# Searching crystals that contain palladium for a crystal with a given maximum atomic spin moment

Target: a maximum atomic spin moment of 0.90 μB, within 0.10 μB, among 11 crystals that contain palladium. Each candidate is calculated with RPBE in VASP, one after the other. A prior relaxation with PBE provided the crystal structures for these calculations. Values of the density of states near the Fermi level, known from earlier calculations, are available for every candidate:

```
candidate   structure  DOS within 0.2 eV of the Fermi level (states/eV per atom)
MnFeCo3Pd3       P4mm                                                      0.939
Co2PdPt          Pmmm                                                      1.185
Mn4PdPt          R-3m                                                      0.802
Co4PdPt          R-3m                                                      1.101
NiPd          WC type                                                      2.030
CoPd             R-3m                                                      1.155
CoPd             P3m1                                                      1.041
CoPd        CsCl type                                                      1.587
MnPdAs          P-62m                                                      0.411
Ni4PdPt          R-3m                                                      1.707
MnZnPd2          Pmmm                                                      0.303
```

The choice of candidate follows a trend from earlier results for crystals that contain palladium: where the density of states near the Fermi level is higher, the maximum atomic spin moment is mostly smaller. First calculated is Mn4PdPt. Its maximum atomic spin moment comes out as 3.94 μB. Too high. The next candidate, NiPd, has a higher density of states near the Fermi level of 2.030 states/eV per atom and gives 0.86 μB. This crystal is the one that was looked for, and the search ends after two runs.